Volume per atom of Hf4SiGeSn2O16 (P-4m2) as a function of strain along [110] under uniaxial stress, and where it meets the target

The task was to find, by calculation with SevenNet-l3i5 in SevenNet, the strain along [110] under uniaxial stress at which Hf4SiGeSn2O16 (P-4m2) has a volume per atom of 12.35 Å³ within 0.01 Å³. Keep in mind that we can run it at -1.6, -0.8, 0, +0.8 and +1.6 %, and at no other setting.

At 0 %, the first calculation gave 12.38 Å³. Up to now the value is too high. It is known that stretching a crystal usually gives it more volume. Following that, the search moves on to -1.6 %, where the result is 12.33 Å³.

A linear estimate from the last two runs gives about -0.96 %. The next run was therefore at -0.8 %, the nearest available setting, with a result of 12.36 Å³. This result is close enough to 12.35 Å³, so no further runs are needed. The search took three runs in total.